MgZn2TeSe2 (Cmc2_1): locating the share of Zn replaced by Cd that yields a chosen lattice parameter c

Target for this series: a lattice parameter c of 7.232 Å for MgZn2TeSe2 (Cmc2_1), within 0.020 Å, by adjusting the share of Zn replaced by Cd. Calculations are done with MACE-MPA-0 in MACE. Only the settings 0, 25, 50, 75 and 100 % were available for the calculations.

Starting at 25 %, the calculation yielded 7.011 Å. The value falls short of the target, and one run alone does not indicate the direction. A second run at 75 % gave 7.193 Å. The result moved towards the target without reaching it. A run further on, at 100 %, gave 7.246 Å. This result falls within the accepted tolerance around the target of 7.232 Å. No further setting was tested. Interpolation between the runs places exactly 7.232 Å near 93.4 %.